Tuning the transverse strain of GaCo (CsCl type) by strain along [111] under uniaxial stress

For GaCo (CsCl type), the strain along [111] under uniaxial stress is varied until the transverse strain comes to -0.22 % within 0.04 %. Method: r2SCAN, program: GPAW 26.7.0. The available settings are limited to -1.6, -0.8, +0.8 and +1.6 %.

The first run is made at -0.8 %. Result: 0.20 %.

Result so far: too high. It is known that a crystal that is stretched in one direction usually shrinks across it. Accordingly, +0.8 % was run next and gave -0.20 %. The result lies within the tolerance of the target, so the search was ended after two runs.